Selecting from films with (100) faces that contain arsenic for a required work function

The question here is which of 10 films with (100) faces that contain arsenic has a work function of 3.88 eV, within 0.08 eV. We calculate the work function for one candidate at a time, using PBE in GPAW 26.7.0. The table below gives the mean nearest-neighbour distance for each candidate, taken from earlier calculations.

| candidate | crystal structure | film | mean nearest-neighbour distance (Å) |
|---|---|---|---|
| NbSiAs(100) | P4/nmm | 8.8 Å | 2.585 |
| K2PdAs2(100) | Cmcm | 9.9 Å | 2.808 |
| GeAs(100) | I4mm | 16.8 Å | 2.521 |
| Mn3AsP2(100) | – | 8 Å, As at the surface | 2.345 |
| Sr2LaTaAs4(100) | C2/m | 21.4 Å | 2.815 |
| Fe2As(100) | P4/nmm | 7.3 Å | 2.450 |
| LiFeAs(100) | P4/nmm | 7.6 Å | 2.422 |
| Al5Sb3As2(100) | – | 14 Å, As at the surface | 2.709 |
| NbVAsP(100) | Imm2 | 6.6 Å | 2.420 |
| CeAsS(100) | P4/nmm | 3.9 Å | 2.654 |

In films with (100) faces that contain arsenic, as earlier results show, the work function mostly decreases as the mean nearest-neighbour distance becomes larger. This served as our guide in the search.

Our first candidate, NbSiAs(100), gives a work function of 4.50 eV. The result is above the target. We therefore pick Al5Sb3As2(100), whose mean nearest-neighbour distance is larger at 2.709 Å, and obtain 4.24 eV. Too high, so we move to a larger mean nearest-neighbour distance. The candidate K2PdAs2(100) has 2.808 Å and gives 2.89 eV. After three runs, the search ends without a match. The results so far and the rule that guided the search both point to a wanted crystal with a mean nearest-neighbour distance between 2.709 Å and 2.808 Å, but none of the candidates not yet tried falls in that range. The closest result was that of Al5Sb3As2(100), at 4.24 eV.